Which of 11 crystals that contain potassium has a bulk modulus of 24.04 GPa, within 3.00 GPa? The bulk modulus is calculated with PBEsol in VASP, one candidate at a time. From previous calculations, the mean nearest-neighbour distance of every candidate is known. The table lists them.

| candidate | mean nearest-neighbour distance (Å) |
|---|---|
| KPTeH2O3 (Cm) | 1.57 |
| K2TaPO6 (Fm-3m) | 1.95 |
| K2CaMgF6 (Fm-3m) | 2.20 |
| KNa3O2 (Pn-3m) | 2.51 |
| K4HI3 (P4/mmm) | 3.22 |
| K4NiPtH4 (P4/mmm) | 2.07 |
| KLaHfO4 (P4/nmm) | 2.16 |
| RbKGeF6 (P3m1) | 2.06 |
| K3LiBr4 (Pm-3m) | 3.19 |
| Cs3KI4 (Pm-3m) | 3.77 |
| K4Mg4Sb3As (I4mm) | 3.05 |

Previous results for crystals that contain potassium point to a simple pattern. Where the mean nearest-neighbour distance is larger, the bulk modulus is mostly lower, and the search follows that.

For the first candidate, Cs3KI4, the calculated bulk modulus is 10.44 GPa.

That is too low, so a crystal with a smaller mean nearest-neighbour distance is next: K4HI3, whose mean nearest-neighbour distance is 3.22 Å. It gives 12.05 GPa.

Since the value falls short, we turn to K4Mg4Sb3As, with a smaller mean nearest-neighbour distance of 3.05 Å. The result is 24.73 GPa.

This crystal meets the target, so the search is done.